This search goes through 10 crystals that contain aluminium for a band gap of 1.729 eV, within 0.100 eV. PBEsol calculations in Quantum ESPRESSO treat one candidate at a time. From earlier calculations, the mean nearest-neighbour distance is known for every candidate:

| candidate | mean nearest-neighbour distance (Å) |
|---|---|
| Al5GaP4N2 (Cm) | 2.0951 |
| ZnAlGaS4 (I-4) | 2.2762 |
| ZnAlGa3CdO8 (R3m) | 1.9659 |
| ZrHfAl4C5 (R3m) | 2.0796 |
| Al2Au (antifluorite) | 2.5988 |
| AlB2N3 (I-4m2) | 1.6454 |
| YAl2 (cubic Laves) | 2.9162 |
| Al4CoNi2Ru (Pmmm) | 2.4898 |
| Al3InP4 (Pm-3m) | 2.5805 |
| GaAl3N4 (Pm-3m) | 2.0489 |

In earlier results for crystals that contain aluminium, mean nearest-neighbour distance and band gap mostly move in opposite directions. A candidate with a larger mean nearest-neighbour distance is therefore expected to have a smaller band gap.

1. The search starts with Al2Au, which gives 0.000 eV.
2. Below the target. ZrHfAl4C5 has a smaller mean nearest-neighbour distance, 2.0796 Å, and gives 0.000 eV.
3. That is too low, so the next candidate has a smaller mean nearest-neighbour distance: AlB2N3, at 1.6454 Å. It gives 3.023 eV.
4. By a straight line through the two latest results, the target lies near a mean nearest-neighbour distance of 1.8313 Å. ZnAlGa3CdO8, at 1.9659 Å, is nearest and gives 2.272 eV.
5. The last result is too high. A larger mean nearest-neighbour distance points to GaAl3N4 (2.0489 Å), which gives 1.768 eV.

That matches 1.729 eV within the tolerance. The search stops after five runs.